### Density of GaN (wurtzite) as a function of pressure

At which pressure does GaN (wurtzite) have a density of 6.263 g/cm³, within 0.020 g/cm³? To be answered by PBEsol+D3(BJ) calculations in GPAW. Runs are available only at 0, 4, 8 and 12 GPa.

The first calculation, at 0 GPa, gives 5.963 g/cm³. The result is too low, and pressure raises the density. That points to 8 GPa, which was run next and gives 6.178 g/cm³.

Estimate by straight line: 11.2 GPa. Next run at 12 GPa: 6.277 g/cm³. Result 6.277 g/cm³ at 12 GPa, within tolerance. Search ends.